Using SevenNet-l3i5 in SevenNet 0.13.0, we calculate the volume per atom of AlInAsP (Pm) at several values of the share of As replaced by Sb until it reaches 27.2 Å³, within 0.2 Å³. Calculations are available only at 0, 25, 50, 75 and 100 %, so the answer has to be chosen from among these settings.

A first calculation at 25 % yields 25.7 Å³. The result falls short of the target, and one run cannot tell us which way to go. A second run at 50 % gives 26.5 Å³. A straight line through the last two runs reaches the target at about 72 %. The nearest available setting is 75 %, which gives 27.3 Å³. With this result inside the tolerance, the search is finished.